The question addressed here is at which biaxial strain in the (0001) plane the density of ZnCdHgTe3 (P3m1) comes to 6.49 g/cm³ within 0.02 g/cm³. Calculations with PET-MAD-S 1.6 in UPET provide the answer. Calculations are available only at the settings -3.6, -2.4, -1.2 and 0 %.

A first calculation at -3.6 % yields 6.69 g/cm³. Physical reasoning fixes the next step. The present value is too high, and stretching a crystal usually lowers its density, so the search continues with -1.2 %, giving 6.48 g/cm³. The result therefore matches the target of 6.49 g/cm³ within the tolerance, and no further runs are needed. Interpolation between the runs places a value of exactly 6.49 g/cm³ at about -1.31 %.